At which biaxial strain in its plane does the mean nearest-neighbour distance of Ga3Te2Se (single layer) reach 2.545 Å, within 0.002 Å? Calculations with PBE in GPAW 26.7.0 are used to answer this question. Calculations are available only at the following settings: 0, +1.5, +3 and +4.5 %.

At +3 %, the starting point, the calculation returns 2.565 Å. It is well established that stretching a crystal usually moves its atoms apart. As the current result was too high, the setting 0 % was the sensible next choice, and it returned 2.544 Å. The value is acceptably close to 2.545 Å, and no further runs are required. For exactly 2.545 Å, interpolation between the runs gives a setting of about +0.14 %.